**Tuning the bulk modulus of AlGaInN3 (P3m1) by biaxial strain in the (0001) plane**

The bulk modulus of AlGaInN3 (P3m1) should reach 195 GPa within 1 GPa. The biaxial strain in the (0001) plane is varied to find the point. Method: PBEsol, program: Quantum ESPRESSO. The available settings are -2.4, -1.6, -0.8 and 0 %. No others can be run.

The search starts at 0 %, which gives 169 GPa. Run one was at an extreme setting. The value was below the target. Only one direction is left to search. −0.8 % was tried next. Result: 177 GPa. By a straight line through the last two results, the target lies near −2.60 %. −2.4 % is the closest setting available. It yields 195 GPa. Done. −2.4 %, with 195 GPa. Total: three runs.